For GeSnSb4Te8 (C2/m), the biaxial strain in the (100) plane is to be found at which the mean nearest-neighbour distance comes to 3.040 Å, with a tolerance of 0.001 Å. The runs are done with rev-vdW-DF2 in VASP 6.6.1. No settings other than -1, 0, +1 and +2 % are accessible for the runs.

At 0 %, a value of 3.031 Å is found in the first run. It is known that stretching a crystal usually moves its atoms apart. With the current value too low, the search was therefore moved to +2 %, which gave 3.049 Å. A straight line through the last two runs reaches the target at about +1.0 %. The nearest available setting, +1 %, gives 3.040 Å. The target of 3.040 Å is reached within the tolerance. No further settings were tried.